Among 11 crystals of three elements, the question is which has a transverse speed of sound of 4.354 km/s, within 0.090 km/s. To answer it, candidates are calculated in turn with SevenNet-0+D3(BJ) in SevenNet.

Each candidate's mean atomic mass is known from the start and appears in the following table.

| candidate | structure | mean atomic mass (u) |
|---|---|---|
| RbKS | P4/nmm | 52 |
| HfSi5N8 | F-43m | 31 |
| BaSrF4 | Imma | 50 |
| TaCuO3 | R-3c | 58 |
| ZrGeO4 | Cmmm | 38 |
| MgNb2O6 | P2_12_12 | 34 |
| K2NiO2 | I4/mmm | 34 |
| Hf3TiSe8 | P1 | 101 |
| Sc2InN3 | Immm | 41 |
| ZnSnN2 | P2_1/c | 53 |
| TaGaO4 | P2/c | 52 |

Earlier data on crystals of three elements show a tendency that helps here. Those with a higher mean atomic mass mostly have a lower transverse speed of sound, and the next candidate is chosen accordingly.

We begin with MgNb2O6. Its transverse speed of sound comes out as 3.264 km/s.

That is too low, so the next candidate has a lower mean atomic mass: HfSi5N8, with 31 u. It gives 4.336 km/s.

HfSi5N8 meets the target with 4.336 km/s, after two runs.